Screening of crystals of space group P-3m1 by volume per atom

Using rigid-ion Morse in LAMMPS, the volume per atom of 10 crystals of space group P-3m1 is calculated one candidate at a time until one lies within 0.40 Å³ of 11.63 Å³. The known mean atomic mass of the candidates is as follows.

```
candidate,mean atomic mass (u)
Sr2Li2Mg2O5,29
Mg3ZnGe2O8,29
BaSr2TiSn2O9,49
Ba2MgO3,58
Mg2SnO4,33
ZrSiO4,31
BaSr2O3,60
Ba2SrZr3O9,52
MgZnO2,30
MgNiO2,29
```

Earlier results for crystals of space group P-3m1 show that those with a higher mean atomic mass mostly have a larger volume per atom. This trend guides the choice of candidates.

The search begins with Ba2SrZr3O9. Its volume per atom is 14.64 Å³.

The value is too high, so we turn to Mg2SnO4, whose mean atomic mass is lower at 33 u. Its result is 12.41 Å³.

Above the target, the search moves to a lower mean atomic mass and takes ZrSiO4 (31 u). This gives 23.88 Å³.

The result for ZrSiO4 moved away from the target, against the rule of thumb, so the mean atomic mass is not all that counts. The search continues. Being above the target, this calls for a lower mean atomic mass. Mg3ZnGe2O8, at 29 u, gives 11.30 Å³.

With a result inside the tolerance, this is the crystal sought, found after four runs.